Our task is to find the biaxial strain in the (001) plane at which AlF3 (ReO3 type) has a density of 2.954 g/cm³, within 0.010 g/cm³. We shall do this by running LDA calculations in Quantum ESPRESSO. Runs are possible at -2, -1, 0, +1 and +2 %, and at no other settings in between or beyond these.

We begin at 0 %, which gives 3.060 g/cm³.
With the value currently too high, we can use the fact that stretching a crystal usually lowers its density. This points us to +1 %, which gives 3.007 g/cm³.
A linear estimate from the last two runs points to about +2.0 %. The nearest setting we can use is +2 %, and it gives 2.955 g/cm³.
This is near enough to 2.954 g/cm³, so we stop after three runs.